We look for the biaxial strain in the (0001) plane at which InSbSe3 (R3m) has a strain normal to the plane of 0.8 %, within 0.2 %. The runs use rVV10 in the unnamed plane-wave code. The available settings are -1.5, -0.75, +0.75 and +1.5 %. No other settings can be run.

We start at +0.75 %. The result is -0.9 %. So far the result is too low. We know that a crystal that is stretched in a plane usually gets thinner across it. This points to -0.75 %, which gives 0.8 %. The value is close enough. The search ends after two runs.